Among 10 crystals of space group P6_3mc, one is sought whose minimum direct gap lies within 0.05 eV of 0.59 eV. The minimum direct gap is obtained candidate by candidate from WC calculations in FLEUR MaX-R8.1. The crystal structures had previously been relaxed with PBEsol. The candidates and their known mean atomic masses are listed here.

```
candidate	mean atomic mass (u)
Zn3SeS2	56.54
KSnSb	93.19
ZnSe	72.18
KZnSb	75.41
HfSiC2	57.65
NaTlO	81.12
AlGa2N3	34.74
NaSnN	51.90
Cd2SeS	83.96
Zn2GeO3	41.90
```

Among crystals of space group P6_3mc, a higher mean atomic mass has mostly gone with a smaller minimum direct gap in earlier results, and the choice is guided by this. The search begins with HfSiC2, which gives 1.00 eV. With the result above the target, ZnSe follows, having a mean atomic mass of 72.18 u, which is higher. Its result is 1.22 eV. With ZnSe, the search moves away from the target despite the rule of thumb, indicating that more than the mean atomic mass matters. With the result above the target, KSnSb follows, having a mean atomic mass of 93.19 u, which is higher. Its result is 0.38 eV. A straight line through the last two results puts the target at a mean atomic mass of about 87.94 u. Of the candidates left, Cd2SeS comes nearest (83.96 u), and it gives 0.60 eV. This crystal meets the target within the tolerance and is the one sought, found after four runs.